The aim was to find the biaxial strain in the (001) plane at which KBaZrNbO6 (F-43m) has a density of 5.19 g/cm³, to within 0.01 g/cm³, using SevenNet-0 calculations in SevenNet 0.13.0. Calculations are available only at -0.8, 0, +0.8 and +1.6 %, so the answer is limited to these settings.

At 0 %, the starting point, the result is 5.26 g/cm³. The value so far is too high, and since stretching a crystal usually lowers its density, the next run moved to +1.6 %, which gave 5.13 g/cm³. By a linear estimate from the last two results the target lies near +0.86 %, so the next run was at +0.8 %, the closest available, giving 5.20 g/cm³. The target, 5.19 g/cm³, is thus reached within the tolerance after three runs, and the search ends.